Search over biaxial strain in the (001) plane for a chosen mean nearest-neighbour distance of NaNiO2 (C2/m)

This entry records a search over biaxial strain in the (001) plane for NaNiO2 (C2/m). The target is a mean nearest-neighbour distance of 1.996 Å, within 0.001 Å, and each run is a PBEsol calculation in VASP. The available runs cover -3.6, -2.4, -1.2 and 0 % and nothing in between.

At -2.4 % the result is 1.989 Å. With the value too low, I used what is known from physics: stretching a crystal usually moves its atoms apart. That pointed me to 0 %, and the run gave 2.004 Å. From a straight line through the last two runs I expect the target near -1.3 %, so I go to -1.2 %, the closest available. The result is 1.996 Å. This lies close enough to the target of 1.996 Å, and I stopped after three runs.